Goal: a phonon-limited resistivity at 300 K of 16.0 μΩ cm, with a tolerance of 1.0 μΩ cm. Candidates: 10 crystals that contain tantalum. Method: PBEsol in the unnamed plane-wave code, one crystal per run.

Below, the Drude plasma energy of each candidate, taken from earlier calculations.

| candidate | structure | Drude plasma energy (eV) |
|---|---|---|
| Ta2AlCu | P4/mmm | 4.888 |
| TaWMo4 | Cmmm | 7.085 |
| TiTaC2 | P4/mmm | 6.286 |
| TaW3 | Cmmm | 6.720 |
| TiTaIrMo | F-43m | 4.011 |
| Ta2NbCN2 | P3m1 | 3.953 |
| TaWC2 | Imm2 | 4.491 |
| Ta2WN3 | P-6 | 4.417 |
| TiTaMo | P3m1 | 5.044 |
| TiTa2Mo3 | P4/mmm | 7.556 |

The choice rests on earlier results for crystals that contain tantalum. There, the phonon-limited resistivity at 300 K is mostly lower where the Drude plasma energy is higher. The first candidate is TaWC2. Its phonon-limited resistivity at 300 K comes out as 31.2 μΩ cm. To bring the value down, the next candidate has a higher Drude plasma energy: TiTaC2 (6.286 eV). It returns 13.6 μΩ cm. Too low. A crystal with a lower Drude plasma energy comes next: TiTaMo, at 5.044 eV. It gives 26.4 μΩ cm. No match was found. Given the rule that guided the search and the values found so far, the Drude plasma energy of the wanted crystal should fall between 5.044 eV and 6.286 eV. Every untried candidate lies outside that range. The nearest value came from TiTaC2, at 13.6 μΩ cm.